Calculations with CHGNet 0.3.0+D3(BJ), run in the chgnet package, are used to find the biaxial strain in the (001) plane that brings the density of GeSn3O8 (C2/m) to 6.572 g/cm³, allowing 0.005 g/cm³ either way. The choice is limited, as the calculations can be carried out only at 0, +1, +2 and +3 %.

The first run, at 0 %, gives 6.612 g/cm³. Because stretching a crystal usually lowers its density, a value that is too high points towards +1 %. Running that setting yields 6.571 g/cm³. That lies within the tolerance, and no further runs are needed.